Target: a mean nearest-neighbour distance of 1.4383 Å within 0.0010 Å for BN (P6_3/mmc). Variable: shear strain between [1-100] and [11-20]. Calculations: GFN1-xTB, tblite. Given: calculations can be carried out at 0, +1.8, +3.6 and +5.4 % and at no intermediate or further setting.

First result, at 0 %, is 1.4462 Å. Since the first run already sat at an end of the range and came out too high, every remaining candidate lies on one side of it. Next: +3.6 %. Result: 1.4348 Å. The linear estimate is about +2.5 %, and the nearest setting available is +1.8 %. It gives 1.4404 Å. Between +1.8 % and +3.6 % there is no further setting, and the target of 1.4383 Å lies between their results. Neither result is within the tolerance. The best available is +1.8 %, which gives 1.4404 Å. Interpolating linearly gives an estimate of about +2.5 % for the target.